The task is to find the pressure at which Zr (bcc) has a density of 6.69 g/cm³, to within 0.01 g/cm³. The calculations use PET-OMat-S in UPET. For this question, results exist at 0, 0.5, 1 and 1.5 GPa only.

At 0 GPa, the starting point, the result is 6.65 g/cm³.

Because pressure raises the density, a result that is too low tells us which side to search on. The next run uses 0.5 GPa and gives 6.69 g/cm³.

This is within the tolerance, so the search ends here.